Using PBEsol in VASP 6.6.1, we determine at which biaxial strain in its plane the ionisation energy of AsI3 (single layer) comes to 6.19 eV, within 0.01 eV. Calculations are available only at the following settings: 0, +0.5, +1 and +2 %.

Run one is made at 0 %. It gives 6.13 eV. Run one used an extreme setting and fell short of the target. With only one direction left to try, +0.5 % came next and gave 6.16 eV. A linear estimate from the last two results puts the target near +1.00 %. We run the closest available setting, +1 %, and obtain 6.19 eV. Since this lies within the tolerance, the search is finished.